The search covers 11 films that contain iodine. The goal is an electron affinity within 0.10 eV of 2.82 eV, computed with PBEsol in Quantum ESPRESSO 7.5 for one candidate after another.

From earlier calculations, the candidates have the following band gaps:

```
candidate      crystal structure                     film  band gap (eV)
KI(001)                        –   10 Å, K at the surface           3.99
KNa2I3(001)                    –  10 Å, Na at the surface           3.46
Cd2P3I(001)                 C2/c                    7.4 Å           0.26
Cs5I2Cl3(110)                  –   14 Å, I at the surface           3.32
Mg2AsI(11-20)               P3m1                    8.2 Å           1.22
Sn2IF3(110)                 Cmcm                    8.1 Å           2.71
Rb2ICl(110)               P4/mmm                    5.8 Å           3.79
Cs2IF(100)                P4/mbm                    8.7 Å           2.66
TlI(110)                       –  15 Å, Tl at the surface           1.47
PbI2(001)                 rutile                   11.8 Å           1.85
BaIF(100)                 P4/nmm                   11.5 Å           3.66
```

Among films that contain iodine, a larger band gap has mostly gone with a smaller electron affinity in earlier results, and the search uses this. We begin with PbI2(001). Its electron affinity comes out as 4.01 eV. The last result is above the target, so Sn2IF3(110) follows, whose band gap of 2.71 eV is larger. It yields 2.82 eV. This crystal is the match, and the search concludes.